CoIrSiGe (P2_1): finding the strain along [001] under uniaxial stress that gives a wanted transverse strain

At what strain along [001] under uniaxial stress does the transverse strain of CoIrSiGe (P2_1) reach 0.33 %, within 0.07 %? Calculations with r2SCAN in the unnamed code were used to find out. Calculations are available only at the following settings: -2, -1, +1 and +2 %.

At +2 %, the starting point, the result is -0.74 %. The value so far is too low. Since a crystal that is stretched in one direction usually shrinks across it, the next setting to try is +1 %, which gives -0.37 %. From the last two runs, a linear estimate places the target at about -0.9 %. At -1 %, the closest available setting, the result is 0.36 %. That meets the target within the tolerance, which ends the search after three runs.

The runs described in this entry are summarised below, in the order in which they were run.

```
strain (%)  transverse strain (%)
2                           -0.74
1                           -0.37
-1                           0.36
```